The target is a mean nearest-neighbour distance of 2.023 Å for Zr2HfTiO8 (P-42m), with a tolerance of 0.001 Å. The setting varied is pressure, and each point is calculated with PBE+U in VASP. The accessible settings are limited to 0, 2.5, 5, 7.5 and 10 GPa.

The search begins at 7.5 GPa, with a result of 2.009 Å. The search moves to 2.5 GPa, because the value is too low and pressure usually brings the atoms closer together. The result there is 2.017 Å. A linear estimate from the last two points gives about -1.3 GPa. The closest setting available, 0 GPa, gives 2.022 Å. This is within the tolerance, so the search ends after three runs.